A search over the strain along [100] under uniaxial stress for a given transverse strain of Zn2CdSe2S (Cm)

We wanted to find the strain along [100] under uniaxial stress at which the transverse strain of Zn2CdSe2S (Cm) came to -0.285 %, within 0.030 %, and answered this with PBE calculations in GPAW. Only -1, -0.5, +0.5 and +1 % were open to calculation, so the answer had to be chosen from among these values.

The search started with a run at -1 %, which gave 0.272 %. The result so far was too high. Since a crystal that is stretched in one direction usually shrinks across it, the next run used -0.5 %, which gave 0.135 %. The linear estimate from the last two runs was about +1.03 %. The closest setting available was +1 %, and it gave -0.267 %. The result was close enough to -0.285 %, within the tolerance, and the search stopped here.